### Tuning the volume per atom of RbLuSe2 (R-3m) by strain along [0001] under uniaxial stress

Exercise: at which strain along [0001] under uniaxial stress does the volume per atom of RbLuSe2 (R-3m) reach 30.3 Å³, within 0.1 Å³? We answer this with PBE calculations in GPAW. Consider only -3, -1.5, 0, +1.5 and +3 %, since runs at any other setting are not possible here.

At 0 %, the calculation yields 30.0 Å³.

The value so far is too low. Since stretching a crystal usually gives it more volume, the next setting is +1.5 %. It gives 30.3 Å³.

The tolerance is satisfied, and the search is complete.